**Finding a crystal with a given work function among films that contain tin**

One candidate at a time, the work function is calculated with PBE in the unnamed plane-wave code until one of 13 films that contain tin gives 3.48 eV within 0.06 eV. Candidates and their mean nearest-neighbour distance from prior calculations:

```
candidate          crystal structure                     film  mean nearest-neighbour distance (Å)
Cu2Au2SiSn3(010)                   –  11 Å, Si at the surface                                2.604
CoAgSn2(010)                  Pmn2_1                    6.9 Å                                2.656
SnGeSiC(11-20)                   R3m                    5.7 Å                                2.063
Ba4CdHgSn2(10-10)               R-3m                    5.2 Å                                3.428
Na6ZnSn2(010)                   C2/m                    8.2 Å                                2.953
NbSn2(010)                      Fddd                    9.9 Å                                2.824
CuSn4(110)                      Ccce                    8.5 Å                                2.704
TaWSi2GeSn(100)                    –   8 Å, Sn at the surface                                2.660
InSn(10-10)                NiAs type                    4.0 Å                                3.026
Si3Ge4SnPbC(010)                  Cm                    5.8 Å                                2.297
Si3GeSnC3(11-20)                P3m1                    8.5 Å                                1.959
InPd6Sn2Sb3(100)                   –   8 Å, Sn at the surface                                2.717
CuAuSn2(11-20)                 P-6m2                    4.3 Å                                2.613
```

Guide for the search: in films that contain tin, earlier results pair a larger mean nearest-neighbour distance mostly with a smaller work function.

First run on Ba4CdHgSn2(10-10): 2.33 eV. Since the value is below the target, NbSn2(010) follows, with its smaller mean nearest-neighbour distance of 2.824 Å. It gives 3.91 eV. Straight-line estimate: mean nearest-neighbour distance 2.988 Å. Next: Na6ZnSn2(010), at 2.953 Å. Result 3.14 eV. End of search, three runs in total. By the results and the rule used to choose candidates, the mean nearest-neighbour distance sought lies between 2.824 Å and 2.953 Å. No untried candidate has a mean nearest-neighbour distance in this window. Closest: Na6ZnSn2(010), with 3.14 eV.